Using PBE in the unnamed plane-wave code, I search for the share of Sb replaced by As that gives GaAlSb2 (Cm) a bulk modulus of 64 GPa, with a tolerance of 1 GPa. Runs are possible at 0, 25, 50, 75 and 100 %, and at no settings outside this list.

Starting at 0 %, I get 47 GPa. Run one was made at the extreme setting and fell short of the target. With the remaining settings all on one side, 50 % came next. Its result was 53 GPa. Moving the same way again, I run at 100 %, since the last step did not go far enough. The result is 64 GPa. The value is within the tolerance, which completes the search in three runs.

For reference, here are all the runs from this workflow in the order in which they were carried out.

```
share replaced (%)  bulk modulus (GPa)
0                                   47
50                                  53
100                                 64
```